For CdO (zinc blende), the question is which share of Cd replaced by Zn brings the shear modulus to 27.4 GPa within 1.0 GPa. Calculations with PBE in VASP were used to find out. Because the available runs cover just 0, 25, 50, 75 and 100 %, the question can only be answered to the resolution of these settings.

At 75 %, the first calculation gives 32.9 GPa.

This is too high. One result is not enough to tell which way to move, so a second run was done at 25 %, and it gives 21.6 GPa.

A linear estimate based on the last two runs gives about 51 %. The nearest available setting is 50 %, and there the result is 27.0 GPa.

As this falls within the tolerance, no further runs were needed.